At which biaxial strain in the (0001) plane does WMoSeS3 (P3m1) reach a band gap of 0.493 eV, within 0.020 eV? PBE calculations in Quantum ESPRESSO answer this. The geometries come from an earlier relaxation with PBE+D3(BJ). Only the settings -3, -1.5, 0, +1.5 and +3 % are available for runs.

The run at 0 % comes out at 0.742 eV. This is too high. To find the direction, a second run at -3 % gives 0.811 eV. That went the wrong way, so +1.5 % is tried instead and gives 0.724 eV. Still short of the target, so the next run goes further, to +3 %, and gives 0.482 eV. This is within the tolerance of the target, so the search ends. By interpolation, exactly 0.493 eV corresponds to about +2.93 %.